Calculations with MACE-MPA-0 in MACE are used to locate the strain along [0001] under uniaxial stress at which Co2Ni2CuPd (P3m1) has a uniaxial stress of -2.89 GPa, within 0.60 GPa. Calculations are available only at -2, -1, +1 and +2 %.

At +2 %, the starting point, the value is 5.57 GPa.

So far the value is too high. It is known that more stretching needs more tensile stress. The next run accordingly used -1 % and obtained -2.99 GPa. This lies within the tolerance, and the search ends after two runs.